Which of 10 crystals of three elements has a shear modulus of 9.2 GPa, within 2.0 GPa? The search answers this by calculating one candidate at a time with SevenNet-0 in SevenNet. The table shows the volume per atom for each candidate. These values were obtained in earlier calculations.

```json
[
  {"candidate": "Ni3Sn2Sb2", "structure": "C2/m", "volume per atom (Å³)": 18.6},
  {"candidate": "TaNbO4", "structure": "Pmmm", "volume per atom (Å³)": 12.1},
  {"candidate": "In4Bi3As", "structure": "P-43m", "volume per atom (Å³)": 37.6},
  {"candidate": "Hf2GeN4", "structure": "Pm", "volume per atom (Å³)": 14.9},
  {"candidate": "NiPtRu2", "structure": "P3m1", "volume per atom (Å³)": 13.5},
  {"candidate": "Zn2TeSe", "structure": "Pmn2_1", "volume per atom (Å³)": 26.5},
  {"candidate": "Fe3Co2Pd", "structure": "P-3m1", "volume per atom (Å³)": 12.1},
  {"candidate": "NbCo2Ru", "structure": "P4/mmm", "volume per atom (Å³)": 13.0},
  {"candidate": "TaNbW2", "structure": "Heusler", "volume per atom (Å³)": 17.1},
  {"candidate": "ScAlN2", "structure": "R-3m", "volume per atom (Å³)": 10.0}
]
```

Within crystals of three elements, the shear modulus is mostly lower where the volume per atom is larger. This rule from earlier results directs the search.

1. A first calculation for Zn2TeSe yields a shear modulus of 16.3 GPa.
2. Too high a value calls for a larger volume per atom. The next candidate is In4Bi3As, at 37.6 Å³. The result is 9.8 GPa.

The target of 9.2 GPa is reached within the tolerance. This crystal is the answer, found after two runs.